### Finding the share of Te replaced by S that gives Ga2TeSe (single layer) a target mean nearest-neighbour distance

At which share of Te replaced by S does the mean nearest-neighbour distance of Ga2TeSe (single layer) come to 2.427 Å, within 0.005 Å? Calculations with PBE in VASP answer this. No values are stored for settings other than 0, 33.3, 66.7 and 100 %.

Starting at 33.3 % gives a value of 2.479 Å. This is too high, and one run does not show which way to go, so a second run follows at 66.7 %. It gives 2.454 Å.

The last step went the right way but not far enough, so the next run goes further, to 100 %. It gives 2.428 Å. That result is close enough to 2.427 Å, and the search stops after three runs.